This search concerns Nb2WMo (P2/m): which biaxial strain in the (100) plane gives a density of 11.721 g/cm³, within 0.010 g/cm³? Each run is an r2SCAN calculation in VASP 6.6.1. We can only run the calculations at -3.6, -2.4, -1.2 and 0 %.

At 0 %, the first result is 11.557 g/cm³. Our value is too low, and stretching a crystal usually lowers its density. The search therefore moves to -2.4 %, where we get 11.716 g/cm³. The result matches the target within the tolerance, so we stop here.